Exercise: tuning the lattice parameter a of Si5Ge4Sn (R3m) through the pressure

We want the pressure at which Si5Ge4Sn (R3m) has a lattice parameter a of 3.9651 Å. A deviation of up to 0.0030 Å is acceptable. The calculations use r2SCAN in VASP. The allowed settings are 0, 1, 2 and 4 GPa, and no others.

At 0 GPa, the calculation gives 3.9810 Å. We have a value that is too high. It is known that pressure usually shortens the lattice parameters. That points the search toward 2 GPa. With 2 GPa we obtain 3.9484 Å.

From the last two points, a straight line predicts the target at roughly 1.0 GPa. We choose 1 GPa, which is closest. The result is 3.9642 Å. This lies within the tolerance, so we are done.